Screening crystals that contain phosphorus by their shear modulus

Which of these 12 crystals that contain phosphorus has a shear modulus of 66 GPa, within 4 GPa? The shear modulus is calculated for one candidate at a time with MACE-MPA-0 in MACE.

We have the mean nearest-neighbour distance for all candidates from earlier calculations. They are listed here.

| candidate | mean nearest-neighbour distance (Å) |
|---|---|
| TaNb3P4 (Imm2) | 2.512 |
| TaReMo2P4 (Pmm2) | 2.431 |
| Al2GaAsP2 (Cm) | 2.395 |
| AlGaPN (Pmn2_1) | 2.045 |
| Na4ZnAsP (R3m) | 2.655 |
| Ga2PN (P-4m2) | 2.130 |
| Cu4GeP10 (R3m) | 2.236 |
| Ga4Sb3P (P-43m) | 2.514 |
| Na4Mg4SbP3 (Cm) | 2.659 |
| ScZn2PN4 (I-4) | 1.821 |
| Al2In2AsP3 (Cmm2) | 2.454 |
| In3Sb2P (I-4m2) | 2.736 |

Earlier results for crystals that contain phosphorus show that those with a larger mean nearest-neighbour distance mostly have a lower shear modulus. We use this to choose the next candidate.

1. For Ga4Sb3P, the first candidate, the calculation gives 28 GPa.
2. That is below the target. A crystal with a smaller mean nearest-neighbour distance should help, so Cu4GeP10 (2.236 Å) is next, giving 33 GPa.
3. The value falls short, so we pick AlGaPN, with a smaller mean nearest-neighbour distance of 2.045 Å. Its result is 43 GPa.
4. The result is too low. We move to ScZn2PN4, whose mean nearest-neighbour distance is smaller at 1.821 Å, and get 68 GPa.

That fits the target of 66 GPa. The crystal is found after four runs.